Which pressure gives the wanted lattice parameter c for TaRuN2 (P-6)

At which pressure does the lattice parameter c of TaRuN2 (P-6) equal 5.754 Å, within 0.002 Å? Calculations with PBE in GPAW settle it. The search is limited to 0, 1.5, 3 and 6 GPa. Runs cannot be made at any other setting.

The first run is at 6 GPa. It gives 5.737 Å. The value so far is too low. It is known that pressure usually shortens the lattice parameters. The next setting is therefore 1.5 GPa. It gives 5.762 Å. The last two runs define a straight line. It meets the target near 2.9 GPa. The run is made at 3 GPa, the nearest setting, and gives 5.754 Å. The result meets the target of 5.754 Å within the tolerance. The search stops after three runs.

Below is the full list of runs. The rows follow the order of the calculations.

| pressure (GPa) | c (Å) |
|---|---|
| 6 | 5.737 |
| 1.5 | 5.762 |
| 3 | 5.754 |